Let us find, among 15 crystals that contain yttrium, one whose minimum direct gap is 1.87 eV within 0.10 eV. We calculate the candidates one by one with r2SCAN in the unnamed plane-wave code. Here is the mean nearest-neighbour distance of each candidate, taken from earlier calculations.

```
candidate	structure	mean nearest-neighbour distance (Å)
Y3AlO6	R3	2.03
LaYSc8Ga2N12	C2/m	2.22
YTaO4	P2_1	2.03
YSc8Ga2InN12	C2/m	2.21
YInCdO4	R3m	2.19
Y2Zr2O7	Fd-3m	2.13
Y4Sb2Te3	P-43m	3.02
YInAsN	P3m1	2.32
YNbSiGeO8	I-4m2	1.76
YPtSb	half-Heusler	2.85
YGa2N3	P2_1/m	1.98
YScAlN3	Imm2	2.16
YNbO4	Cmmm	2.02
YAl2N3	P3m1	1.95
YCuS2	Pnma	2.38
```

To choose the next candidate, we use a trend from earlier results for crystals that contain yttrium: where the mean nearest-neighbour distance is larger, the minimum direct gap is mostly smaller.

Our first calculation is for YInCdO4, and it gives a minimum direct gap of 1.46 eV.

This is too low, so a crystal with a smaller mean nearest-neighbour distance is chosen next: Y2Zr2O7, with a mean nearest-neighbour distance of 2.13 Å. It gives 3.43 eV.

Since the result exceeds the target, the next candidate has a larger mean nearest-neighbour distance. This is YScAlN3 (2.16 Å), which gives 1.54 eV.

The search ends without finding a suitable crystal. By our rule and the values computed so far, the mean nearest-neighbour distance should lie between 2.13 Å and 2.16 Å, yet none of the remaining candidates falls there. The closest result was for YScAlN3, which gave 1.54 eV.